At which share of Ir replaced by Rh does the linear thermal expansion coefficient at 300 K of AlIr (CsCl type) reach 8.01 ×10⁻⁶/K, within 0.05 ×10⁻⁶/K? We answer this with PBEsol calculations in Quantum ESPRESSO 7.5. The choice of settings is limited to 0, 25, 50, 75 and 100 %.

The first run, at 50 %, gives 8.19 ×10⁻⁶/K. Since the value is too high and the direction is unknown, we try 75 %. This gives 8.38 ×10⁻⁶/K. From the last two runs, a linear estimate gives roughly 26 %. The nearest setting is 25 %, with a result of 7.98 ×10⁻⁶/K. The deviation from the target of 8.01 ×10⁻⁶/K is within the tolerance, so no further runs are needed.